This search determines the share of Ti replaced by Hf that brings the distance to the site's neighbours of Ti (P6/mmm) to 2.879 Å, within 0.003 Å. Calculations use PBEsol and are performed in VASP. Runs are available only at the following settings: 0, 2.78, 5.56 and 11.11 %.

The first run is made at 11.11 % and gives 2.888 Å. First run: boundary setting, value too high. Consequently only one direction is open. The next run, with 2.78 %, returns 2.872 Å.

A straight line through the two most recent results crosses the target at approximately 6.4 %. Calculated at 5.56 %: 2.880 Å. This value lies within the tolerance around the target of 2.879 Å, so the search stops here.

The table records each run in the sequence in which it was performed.

| share replaced (%) | mean distance to neighbours (Å) |
|---|---|
| 11.11 | 2.888 |
| 2.78 | 2.872 |
| 5.56 | 2.880 |